**Searching crystals that contain magnesium for a target minimum direct gap**

Target: a minimum direct gap of 2.7 eV ± 0.1 eV, sought among 9 crystals that contain magnesium. Each candidate is a separate rev-vdW-DF2 calculation in VASP. Structures were taken as relaxed with PBE prior to the calculations reported here.

The table below gives the known mean atomic mass for every candidate.

| candidate | mean atomic mass (u) |
|---|---|
| MgSnO3 (R-3) | 38 |
| MgTiO3 (R-3) | 24 |
| Li2MgPbP2O8 (P-3) | 31 |
| MgGeO3 (R-3) | 29 |
| MgH2 (rutile) | 9 |
| MgCd2SnO4 (Pmm2) | 54 |
| MgGeO3 (C2/c) | 29 |
| MgZnPbS3 (Imm2) | 66 |
| Mg2GeSe3 (P-3m1) | 60 |

For crystals that contain magnesium, earlier results link a higher mean atomic mass to a smaller minimum direct gap in most cases, so candidates were chosen with this in mind. A first calculation for MgCd2SnO4 returns 1.7 eV. As the result falls short of the target, the next candidate has a lower mean atomic mass. MgSnO3 (38 u) yields 2.8 eV. This crystal meets the target within the tolerance, and the search finished after two runs.